Identifying films with (110) faces with a target electron affinity

This study searches 12 films with (110) faces for an electron affinity of 2.87 eV within 0.10 eV. Each candidate is evaluated in turn with r2SCAN+D3(BJ) as implemented in GPAW. The crystal structures had previously been relaxed with PBEsol. The band gap of each candidate, known from earlier calculations, is listed below.

| candidate | crystal structure | film | band gap (eV) |
|---|---|---|---|
| CdSe(110) | – | 9 Å, Se at the surface | 1.8 |
| LuAuSn(110) | half-Heusler | 4.6 Å | 0.3 |
| Na2BrCl(110) | P4/mmm | 14.4 Å | 5.5 |
| SiC(110) | zinc blende | 7.7 Å, H-capped | 2.5 |
| Li3Ag2I5(110) | – | 10 Å, Ag at the surface | 2.3 |
| GaSb(110) | zinc blende | 13.0 Å | 0.7 |
| CuCl(110) | zinc blende | 9.4 Å | 1.4 |
| GaP(110) | – | 10 Å, P at the surface | 1.2 |
| HgTe(110) | zinc blende | 11.5 Å | 0.7 |
| BaO(110) | rock salt | 11.7 Å | 2.0 |
| InAlN2(110) | I-42d | 10.0 Å | 1.4 |
| Cd2SeS(110) | – | 9 Å, S at the surface | 1.8 |

For films with (110) faces, earlier data suggest that the electron affinity is mostly smaller where the band gap is larger, which is used to direct the search.

The initial calculation, for Cd2SeS(110), returns an electron affinity of 4.29 eV. As this exceeds the target, a crystal with a larger band gap is chosen next: SiC(110), with 2.5 eV, which gives 2.87 eV. As this matches the target within the tolerance, the crystal sought has been found and the search terminates.